Screening crystals of three elements by their effective hole mass

Suppose we want a crystal with an effective hole mass of 1.98 mₑ, give or take 0.05 mₑ, among 12 crystals of three elements. We calculate the effective hole mass of the candidates one by one with PBE+rVV10L, using VASP 6.6.1. Earlier calculations already give the band gap of each candidate, as listed in the following table.

| candidate | structure | band gap (eV) |
|---|---|---|
| Si3GeO8 | C2/m | 3.62 |
| Ga3InSe4 | P3m1 | 0.58 |
| LuNbO4 | P-4m2 | 1.43 |
| WMoS4 | P-6m2 | 0.99 |
| Si5PbN8 | F-43m | 2.19 |
| HgHF | half-Heusler | 0.70 |
| Zr3GeO8 | C2/m | 2.17 |
| Hf3GeO8 | C2/m | 2.32 |
| HgPbI4 | R-3m | 1.21 |
| CdPbI4 | R-3m | 1.94 |
| WMoSe4 | P-6m2 | 0.93 |
| ScAlO3 | R3c | 4.67 |

Earlier results for crystals of three elements show that those with a larger band gap mostly have a larger effective hole mass. We used this to guide our choice of candidates.

First we calculate LuNbO4, which gives 1.49 mₑ. We need to bring the value up, so the next crystal should have a larger band gap. We pick Hf3GeO8 (2.32 eV) and get 1.99 mₑ. This crystal fulfils the target of 1.98 mₑ. It is the one we were looking for, found after two runs.